The aim is to find which of 12 crystals of space group P-43m that contain antimony has a density of 7.2 g/cm³, within 0.2 g/cm³. The density is calculated for one candidate at a time with MACE-MPA-0 in MACE 0.3.16.

For every candidate, the mean atomic mass is known beforehand, as shown below.

```
candidate    mean atomic mass (u)
Y2Mg3Sb4                    81.97
In4Sb3P                    106.94
Nb2Cd3Sb4                  112.23
Al4Sb3P                     63.02
Sc4Pd3PtSb4                 98.43
Ga3InSb4                   101.38
Sc4PdPt3Sb4                113.21
Lu3YNi4Sb4                 111.30
Ga4Sb3P                     84.39
GaIn3Sb4                   112.65
GdY3Ni4Sb4                  95.48
B4Sb3P                      54.94
```

Among crystals of space group P-43m that contain antimony, a higher mean atomic mass has mostly come with a higher density in earlier results. The search used this to decide which candidate to try. For the first candidate, Lu3YNi4Sb4, the result is 8.9 g/cm³. Since the value is too high, the next candidate is GdY3Ni4Sb4, with a lower mean atomic mass of 95.48 u. Its result is 7.3 g/cm³. This crystal meets the target within the tolerance, which ended the search after two runs.